### Search over strain along [100] under uniaxial stress for a target transverse strain of AuO2 (Cmcm)

Which strain along [100] under uniaxial stress gives AuO2 (Cmcm) a transverse strain of 0.51 %, within 0.10 %? Runs with PBE+D3(BJ) in VASP 6.6.1 settle it. Only -1.6, -0.8, +0.8 and +1.6 % are available as settings for the runs.

At +0.8 %, the first result is −0.47 %. The value so far is too low. Since a crystal that is stretched in one direction usually shrinks across it, the next setting is −0.8 %, which gives 0.48 %. That meets the target 0.51 % within the tolerance. Search complete after two runs.